**Search for the pressure that gives Pb2SeS (R-3m) a target lattice parameter c**

The question is at which pressure the lattice parameter c of Pb2SeS (R-3m) reaches 20.768 Å, within 0.010 Å. Calculations with rev-vdW-DF2 in VASP 6.6.1 answer it. Runs are possible only at the following settings: 0, 0.5, 1 and 2 GPa.

At 0 GPa, the first run gives 21.009 Å. The current value is too high. It is known that pressure usually shortens the lattice parameters. The next setting is chosen on that basis. The run uses 0.5 GPa. It gives 20.942 Å. A straight line through the last two runs reaches the target at about 1.80 GPa. The nearest available setting is 2 GPa. It gives 20.765 Å. The target of 20.768 Å is met within the tolerance. The search stops here.